To establish the share of Te replaced by As at which the lattice parameter a of MgCu2GeTe4 (I-42m) equaled 6.14 Å to within 0.01 Å, a series of r2SCAN calculations was run in the unnamed plane-wave code. Only the settings 0, 5, 12.5 and 25 % were available for the calculations.

The search began at 12.5 %, which gave 6.11 Å. As the value lay below the target and its dependence on the setting was not yet known, a second point at 0 % was calculated. It gave 6.17 Å. A straight line through the last two runs reached the target at about 6.3 %. The nearest available setting, 5 %, gave 6.14 Å. With this value within the tolerance, the search ended.